What we want is the biaxial strain in the (001) plane at which CaBHO3 (P2_1/c) has a density of 2.48 g/cm³, give or take 0.01 g/cm³. To find it, we run PBE calculations in VASP 6.6.1. Before guessing, remember that the setting can only be -2, -1, 0, +1 and +2 %, because those are the runs we are able to do.

We start at 0 % and get 2.52 g/cm³. Here is the reasoning. The value is too high, and stretching a crystal usually lowers its density. Following that, we pick +1 % and get 2.50 g/cm³.

Drawing a straight line through these two points, the target falls at roughly +2.0 %. We go to +2 %, the closest setting we can use, and get 2.48 g/cm³. So we are within the tolerance of the target and can stop here.